Here, 8 crystals of space group I4/mcm are candidates for a density of states near the Fermi level of 0.99 states/eV per atom, with a tolerance of 0.04 states/eV per atom. Their densities of states near the Fermi level are calculated singly with WC, run in SIESTA 5.4.2, until one fits. All structures entered the calculations already relaxed, the relaxation having been done with r2SCAN. For each candidate, the mean atomic mass is available in advance, as shown here.

| candidate | mean atomic mass (u) |
|---|---|
| Zr2Rh | 95.1 |
| MnCdO3 | 43.1 |
| Zr2Fe | 79.4 |
| CsAgF3 | 59.6 |
| SrRuO3 | 47.3 |
| Zr2Al | 69.8 |
| VCdO3 | 42.3 |
| RuSn2 | 112.8 |

In crystals of space group I4/mcm, as earlier calculations show, a higher mean atomic mass mostly coincides with a higher density of states near the Fermi level. The search takes this tendency as its guide.

Calculated first, MnCdO3 has a density of states near the Fermi level of 0.09 states/eV per atom. The last result lies below the target, which points to a crystal with a higher mean atomic mass. Zr2Rh, at 95.1 u, produces 1.37 states/eV per atom. The target should lie near a mean atomic mass of 79.7 u, by a straight line through the last two results. Zr2Fe has 79.4 u, the nearest value left. The calculation gives 1.00 states/eV per atom. This is the crystal the search was meant to find, and it took three runs to reach it.